Search over biaxial strain in the (100) plane for HfGeSn2O8 (Pmmm). Goal: volume per atom 11.29 Å³ ± 0.03 Å³. Each run uses r2SCAN in VASP. Runs are available only at -1.6, -0.8, 0, +0.8 and +1.6 %.

At −0.8 % the result is 11.43 Å³. Current result: too high. Because stretching a crystal usually gives it more volume, the search moves to −1.6 %. Result: 11.31 Å³. The result lies within tolerance. Total: two runs.